Finding the thickness of a film with (0001) faces that gives ZnSnO3 (R-3) a chosen mean nearest-neighbour distance

For ZnSnO3 (R-3), what thickness of a film with (0001) faces gives a mean nearest-neighbour distance of 1.952 Å within 0.002 Å? Calculations with rigid-ion Morse, done in LAMMPS, will tell us. The calculations can only be run at the following settings: 4.8, 9.5, 14.3 and 19.1 Å.

A first run at 14.3 Å returns 1.997 Å. The result lies above the target, but from a single run the right direction is unknown. A run at 9.5 Å gives 1.990 Å.

We moved in the right direction but stopped short of the target. Going on to 4.8 Å gives 1.953 Å. This result meets the target within the tolerance, so we stopped the search at this point.